**Target maximum zone-centre phonon frequency without LO shift among crystals of three elements**

We screen 14 crystals of three elements for a maximum zone-centre phonon frequency without LO shift of 614.2 cm⁻¹, within 20.0 cm⁻¹, calculating one candidate after another with PBE in the unnamed code.

The volume per atom of each candidate is known from earlier calculations:

```
candidate  structure  volume per atom (Å³)
Ba6GaN5     P6_3/mcm                25.162
MgZnO2          P3m1                12.257
AlIn3P4        P-43m                24.886
Si7SnC8           Pm                11.163
Ga2CdS4          I-4                23.589
Li2VO3            Cc                 8.494
HfSiO4         F-43m                23.449
CaBe3O4        I-42m                 8.933
Y6AlN7          C2/m                14.023
ZrTa2N3       I4/mmm                11.176
MnNi6O8        Fm-3m                 9.867
Y2Sc3N5       I4/mmm                12.905
Hg2SnF6        P-31m                17.716
Sn3Se2S         Immm                26.850
```

For crystals of three elements, earlier results show that a larger volume per atom mostly goes with a lower maximum zone-centre phonon frequency without LO shift, and the choice of candidates follows this.

The first candidate is Si7SnC8, with a maximum zone-centre phonon frequency without LO shift of 895.7 cm⁻¹.

To lower the result, Hg2SnF6 is chosen for its larger volume per atom of 17.716 Å³. It gives 296.5 cm⁻¹.

A linear estimate from the last two results gives a volume per atom of about 14.242 Å³. The closest remaining candidate, Y6AlN7 at 14.023 Å³, yields 564.9 cm⁻¹.

A straight line through the last two results puts the target at a volume per atom of about 13.345 Å³. Of those left, Y2Sc3N5 comes nearest (12.905 Å³) and gives 624.8 cm⁻¹.

The result meets the target of 614.2 cm⁻¹ within tolerance, and the search ends with this crystal after four runs.